Goal: find the biaxial strain in the (001) plane that gives Si11Sn (C222) a mean nearest-neighbour distance of 2.5036 Å, to within 0.0008 Å. Each run is a SevenNet-0 calculation in SevenNet 0.13.0. We can only run the calculations at -1.6, -0.8, 0, +0.8 and +1.6 %.

At -1.6 %, the first run gives 2.4883 Å. The current value is too low, and stretching a crystal usually moves its atoms apart. We therefore try 0 % and get 2.4954 Å. From the last two runs, a straight line hits the target at roughly +1.85 %. At +1.6 %, the closest setting, the result is 2.5039 Å. The result meets the tolerance. We stop here.